Calculations with PBEsol in VASP are used to find the strain along [010] under uniaxial stress at which TaNbW2Mo2 (Amm2) has a uniaxial stress of -6.3 GPa, within 0.6 GPa. Only the settings -2, -1, +1 and +2 % are available for runs.

The first run, at +1 %, gives 2.8 GPa. The value obtained so far is too high. Since more stretching needs more tensile stress, -1 % was run next, and -2.9 GPa was obtained.

A straight line through the last two runs reaches the target at about -2.2 %. The nearest available setting, -2 %, gives -6.0 GPa. The tolerance is met, and the search is concluded after three runs.

The runs described above are collected in the following table in chronological order.

```json
[
  {"strain (%)": 1, "uniaxial stress (GPa)": 2.8},
  {"strain (%)": -1, "uniaxial stress (GPa)": -2.9},
  {"strain (%)": -2, "uniaxial stress (GPa)": -6.0}
]
```